We look for the strain along [010] under uniaxial stress at which AlGa3O6 (Cm) has a uniaxial stress of -2.942 GPa. A deviation of up to 0.600 GPa is accepted. Each run is a PBEsol calculation with VASP. Runs are only possible at -2, -1, +1 and +2 %.

Starting point: +1 %. This gives 2.751 GPa. The search stands at a value that is too high. It is known that more stretching needs more tensile stress. Following that, the next setting is -2 %. It gives -6.095 GPa.

From a linear estimate, the target lies at about -0.9 %. We pick -1 %, the nearest available setting, and get -2.945 GPa. That is within the tolerance of the target. The search ends here.